The question is at which biaxial strain in the (0001) plane the mean nearest-neighbour distance of AlGaInSb3 (P3m1) reaches 2.7230 Å, within 0.0005 Å. I answered it with PBE calculations in VASP. The choice is limited to 0, +0.5, +1 and +1.5 %, so any answer has to be one of those.

I started at +1.5 %, which gives 2.7296 Å.

At this point the result is too high. The physics helps here: stretching a crystal usually moves its atoms apart. So +1 % is the sensible next step, and it returns 2.7264 Å.

Drawing a straight line through the last two points puts the target near +0.47 %. The closest setting I can use is +0.5 %, and it gives 2.7232 Å.

That is within the tolerance, so the search stops here.